Using UPET and PET-MAD-S 1.6, the formation energy of 8 crystals of space group P-43m that contain fluorine is calculated one candidate at a time until a value of −3.119 eV/atom within 0.100 eV/atom is found.

The mean atomic mass is already known for each candidate and is listed below.

| candidate | mean atomic mass (u) |
|---|---|
| Au4AsF | 147 |
| Ca4Cl5F3 | 33 |
| Au4NF | 137 |
| LiBF4 | 16 |
| Mg4Cl5F3 | 28 |
| Sr4H7F | 31 |
| Sr4Cl5F3 | 49 |
| Cd4H5F3 | 43 |

For crystals of space group P-43m that contain fluorine, earlier results indicate that the formation energy is mostly higher where the mean atomic mass is higher. Candidates are chosen accordingly.

The formation energy of Au4NF, taken first, comes out as 0.365 eV/atom. As the last value lies above the target, LiBF4, with a lower mean atomic mass of 16 u, follows. It yields −3.143 eV/atom. This crystal is therefore the one sought, and the search ends after two runs.